# Finding the biaxial strain in the (001) plane at which Zr2VWO8 (Cmmm) reaches a target mean nearest-neighbour distance

Goal: find the biaxial strain in the (001) plane that gives Zr2VWO8 (Cmmm) a mean nearest-neighbour distance of 1.9729 Å, to within 0.0006 Å. Method: r2SCAN in VASP. The available settings are -1.5, -1, -0.5 and 0 %. No other values can be run.

The search begins at 0 %, where the value is 1.9829 Å. We try -0.5 % next, because the value is too high and stretching a crystal usually moves its atoms apart. The run gives 1.9787 Å. From the last two runs, a linear estimate gives about -1.19 %. The closest setting we can use is -1 %. This gives 1.9746 Å. Not far enough yet. The next run goes on to -1.5 %. It gives 1.9714 Å. The neighbours -1.5 % and -1 % enclose the target of 1.9729 Å. Still, neither result is within the tolerance. The best available setting is -1.5 %, with 1.9714 Å. A linear estimate places the target at roughly -1.27 %.

All runs so far are collected in the table below, in order.

| strain (%) | mean nearest-neighbour distance (Å) |
|---|---|
| 0 | 1.9829 |
| -0.5 | 1.9787 |
| -1 | 1.9746 |
| -1.5 | 1.9714 |